This search looks for the strain along [100] under uniaxial stress that brings the volume per atom of Al2SbP (P-4m2) to 24.44 Å³, with a tolerance of 0.02 Å³, using PBE+D3(BJ) calculations run in GPAW. The available settings for this search are -2, -1, 0, +1 and +2 %, so the answer has to be taken from these alone.

Starting at 0 %, we obtain 24.31 Å³.

Because stretching a crystal usually gives it more volume, a result that is too low tells us which side of the range to try next. We therefore choose +1 % and obtain 24.43 Å³.

This lies within the tolerance, which completes the search.